The task is to find, among 15 indium-doped crystals, a crystal whose change in volume per atom is 1.981 % within 0.200 %. I run PBE in VASP 6.6.1 for one candidate after another.

Before starting, I list the distance to the site's neighbours of the candidates, which earlier calculations have already provided.

| candidate | crystal structure | defect | mean distance to neighbours (Å) |
|---|---|---|---|
| AlN | wurtzite | In-doped, cell of 48 atoms | 2.1214 |
| Si3SnO8 | C2/m | In-doped, cell of 36 atoms | 2.1147 |
| AuSn2 | Pbca | In-doped, cell of 24 atoms | 2.8792 |
| Al2GaN3 | Cmc2_1 | In-doped, cell of 24 atoms | 2.1157 |
| Y2Hf2O7 | Fd-3m | In-doped, cell of 44 atoms | 2.1600 |
| Ba2ZrPbO6 | P4/mmm | In-doped, cell of 40 atoms | 2.1693 |
| Ge2SiN4 | I-42d | In-doped, cell of 28 atoms | 2.0895 |
| Mg2GeSnO6 | R3 | In-doped, cell of 40 atoms | 2.1982 |
| CuAu3 | P4/mmm | In-doped, +1.5% biaxial strain in the (001) plane, cell of 32 atoms | 2.8952 |
| HfSn3S8 | R-3m | In-doped, cell of 24 atoms | 2.6604 |
| Cd3Se2S | P-3m1 | In-doped, cell of 24 atoms | 2.8437 |
| Ba2TaSnO6 | P4/mmm | In-doped, cell of 40 atoms | 2.1767 |
| MgZnSn2O6 | R3 | In-doped, cell of 40 atoms | 2.2065 |
| CdTe | wurtzite | In-doped, cell of 36 atoms | 2.9500 |
| Ga2O3 | R-3c | In-doped, cell of 40 atoms | 2.1664 |

To pick candidates, I rely on what earlier results show for indium-doped crystals: those with a larger distance to the site's neighbours mostly have a smaller change in volume per atom.

For In-doped CuAu3, the first candidate, I get a change in volume per atom of 0.672 %. Since the value is too low, I move to In-doped HfSn3S8, whose distance to the site's neighbours is smaller at 2.6604 Å. The result is 0.293 %. With In-doped HfSn3S8 I am further from the target than before, against the rule of thumb. Distance to the site's neighbours is not all that matters here, and I keep searching. I need a higher value, so I go to a crystal with a smaller distance to the site's neighbours. For In-doped MgZnSn2O6, with 2.2065 Å, I get 0.150 %. This does not follow the rule of thumb: the result for In-doped MgZnSn2O6 is further from the target. So distance to the site's neighbours is not everything, and the search goes on. I need a higher value, so I go to a crystal with a smaller distance to the site's neighbours. For In-doped Ge2SiN4, with 2.0895 Å, I get 4.905 %. By a straight line through the two latest results, the target should lie at a distance to the site's neighbours near 2.1614 Å. The remaining crystal closest to this is In-doped Y2Hf2O7 (2.1600 Å). Its result is 0.459 %. I draw a straight line through the last two points and read off a distance to the site's neighbours of about 2.1359 Å. Among those left, In-doped AlN (2.1214 Å) is nearest, and I get 1.819 %. With this result I have found the crystal I was looking for.